## Which of the crystals that contain zinc has the wanted shear modulus

Using PET-OMat-S in UPET, we calculate the shear modulus of 15 crystals that contain zinc one by one until a value of 46 GPa, within 1 GPa, is found.

We begin from the volume per atom of the candidates, taken from earlier calculations and given in the table that follows.

```
candidate            volume per atom (Å³)
Mg2ZnCdO4 (P3m1)                   13.395
MgZnCd2O4 (Amm2)                   14.513
MnZnGe (P4/nmm)                    14.841
Zn3SeS2 (Imm2)                     21.283
MgZnFeNi (Pmm2)                    13.551
Zn4Be2TeSe3S2 (Cm)                 21.199
MnZn6 (Cmmm)                       15.332
Zn5HgSe2S4 (P3m1)                  22.372
MgZnCd3Te4Se (C222)                33.240
Zn2In2Se3S (P4/mmm)                21.926
Zn4Ni3Cu (I4/mmm)                  12.226
Zn3Al5Au4 (P-42m)                  18.757
ZnAg2SiSe4 (I-4)                   24.905
TbYZn4 (P6/mmm)                    20.497
Zn7CdTe4Se2S2 (Pm)                 26.430
```

We know from earlier results that, within crystals that contain zinc, a larger volume per atom usually comes with a lower shear modulus, and we let this guide the choice. The search opens with Zn5HgSe2S4, which gives 27 GPa. We are below the target, so a crystal with a smaller volume per atom comes next. For MgZnFeNi, with 13.551 Å³, the value is 37 GPa. To raise the value, the next candidate is Zn4Ni3Cu, with a smaller volume per atom, namely 12.226 Å³. Its result is 55 GPa. A straight line through the last two results puts the target at a volume per atom of about 12.889 Å³. Of the candidates left, Mg2ZnCdO4 comes nearest, at 13.395 Å³, and it gives 38 GPa. The search ends here without a match. Taken together, the results so far and the rule that guided the search place the wanted crystal at a volume per atom between 12.226 Å³ and 13.395 Å³. However, none of the candidates still untried falls in that interval. The nearest result came from Mg2ZnCdO4, with 38 GPa.